Calculations with PBEsol in VASP 6.6.1 were used to find the pressure at which the effective electron mass of HfO2 (Pca2_1) came to 1.564 mₑ, to within 0.010 mₑ. Runs were available for 0, 2.5, 5, 7.5 and 10 GPa, and only for these.

The run at 0 GPa came first and yielded 1.829 mₑ.
The value from the first run was too high. That run had used an extreme setting, so all remaining settings lay on one side of it, and 5 GPa came next, giving 1.694 mₑ.
The straight line through the last two points crossed the target at about 9.8 GPa. At 10 GPa, the nearest setting, the result was 1.569 mₑ.
The result lay within the tolerance of the target, so no further runs were made.